**Search over strain along [0001] under uniaxial stress for a chosen band gap of BaTiO3 (P6_3/mmc)**

A band gap of 1.794 eV, within 0.007 eV, is targeted for BaTiO3 (P6_3/mmc) by varying the strain along [0001] under uniaxial stress. All runs were made in the unnamed plane-wave code with PBE. Runs can only be performed at the following settings: -2, -1, 0, +1 and +2 %.

The first run, at 0 %, gives 1.833 eV.

This is too high, and from one run the direction to go is not known, so a second run is made at +2 %. It gives 1.891 eV.

From a straight line through the two most recent results, the target should be met near −1.3 %. The run was made at −1 %, the nearest possible setting, giving 1.798 eV.

This falls within the tolerance, so the search is complete after three runs.

All runs described above are listed below in the order in which they were carried out.

| strain (%) | band gap (eV) |
|---|---|
| 0 | 1.833 |
| 2 | 1.891 |
| −1 | 1.798 |